Among 11 crystals that contain bismuth, one with a band gap of 1.36 eV is sought, within 0.20 eV. The candidates are calculated one by one with HSEsol in VASP. Geometries were taken from a PBEsol relaxation done beforehand. Below is the mean atomic mass of each candidate, known before the search.

```
candidate	structure	mean atomic mass (u)
ScBi3O6	P3m1	76.79
Li4TaNbVBiO12	R3	37.68
TiZnBi2O6	R3	62.72
GaBi	zinc blende	139.35
KZnBi	P4/nmm	104.49
KHf2BiO6	Amm2	70.11
ZrCoBi	half-Heusler	119.71
AgBi2	Cmcm	175.28
Y3BiS2O4	Amm2	60.38
Sr2TaBiO6	Amm2	66.12
KBi4IO6	P6/mmm	91.49
```

Among crystals that contain bismuth, a higher mean atomic mass usually goes with a smaller band gap. The search uses this to pick the next candidate.

The search starts with Sr2TaBiO6. The result is 4.44 eV. This lies above the target. Next is GaBi, whose mean atomic mass is higher, at 139.35 u. Its result is 0.00 eV. A straight line through the last two results puts the target at a mean atomic mass of about 116.92 u. Of the crystals left, ZrCoBi comes nearest, with 119.71 u. It gives 1.38 eV. The search is complete after three runs. This crystal meets the target.